**A search for band gap among crystals of space group Cmc2_1**

Here we search 10 crystals of space group Cmc2_1 for a band gap of 0.671 eV, to within 0.060 eV. Each candidate is calculated in turn with PBE, using GPAW. The geometries come from an earlier relaxation with PBEsol.

Already known for all candidates is the mean atomic mass, listed below.

```
candidate  mean atomic mass (u)
Si2As2O                      44
Cs2Se3                      101
GePb3C2                     120
K2Se3                        63
LiSnSb                       82
AlGaInN3                     42
Rb2Se3                       82
MoP2                         53
Ga2InSb3                    103
YGa2N3                       45
```

Previous results for crystals of space group Cmc2_1 point to a simple pattern. Where the mean atomic mass is higher, the band gap is mostly smaller, and the search follows that. The first candidate is Ga2InSb3, with a band gap of 0.000 eV. Too low, so the next pick has a lower mean atomic mass. That is LiSnSb, at 82 u, and it comes out at 0.000 eV. The result is below the target. Moving to a lower mean atomic mass, we try K2Se3 (63 u), which gives 0.675 eV. This is the crystal we were looking for, found after three runs.